Volume per atom of ZrNiGe2 (Pmn2_1) as a function of biaxial strain in the (001) plane

At what biaxial strain in the (001) plane does the volume per atom of ZrNiGe2 (Pmn2_1) come to 16.87 Å³, within 0.02 Å³? To answer this, we carried out PBE calculations with VASP. Runs could be performed only at 0, +0.5, +1 and +1.5 %.

A first run at +1 % gives 16.76 Å³.

Our value is too low. We know that stretching a crystal usually gives it more volume, so the next setting to try is +1.5 %, and it yields 16.87 Å³. The result falls within the tolerance, which completes the search after two runs.